The aim is to find the pressure at which FeNi (P4/mmm) has a maximum atomic spin moment of 2.452 μB, to within 0.005 μB. The runs use WC in FLEUR MaX-R8.1. The geometries used here had been relaxed with PBEsol first. Calculations can be done at 0, 3, 6 and 9 GPa and at no other setting.

At 0 GPa, the result is 2.519 μB. We started at the end of the range, and the result came out too high. That leaves settings on one side only. Next is 3 GPa, which gives 2.485 μB.

The linear estimate from the last two runs is about 5.9 GPa. The closest available setting is 6 GPa, and it gives 2.452 μB. Good enough. The search is finished.

The table below lists every run so far, earliest first.

```
pressure (GPa)  max. spin moment of an atom (μB)
0                                          2.519
3                                          2.485
6                                          2.452
```